**Reaching a set maximum zone-centre phonon frequency without LO shift in TaNbC2 (P-6m2) by adjusting the pressure**

Which pressure brings the maximum zone-centre phonon frequency without LO shift of TaNbC2 (P-6m2) to 744.14 cm⁻¹, give or take 3.00 cm⁻¹? The answer comes from PET-OMAD-S calculations in UPET 0.3.1. The data set covers 0, 5, 10 and 20 GPa and no intermediate settings.

The first run, at 0 GPa, gives 737.24 cm⁻¹.

With the first run at an extreme setting and a result below the target, there is no room to go further out. The search continues with 5 GPa and obtains 753.19 cm⁻¹.

The search ends without a match. Results for the neighbouring settings 0 GPa and 5 GPa enclose the target of 744.14 cm⁻¹, yet both fall outside the tolerance. Of the two, 0 GPa comes closest, at 737.24 cm⁻¹. Linear interpolation places the target at about 2.2 GPa.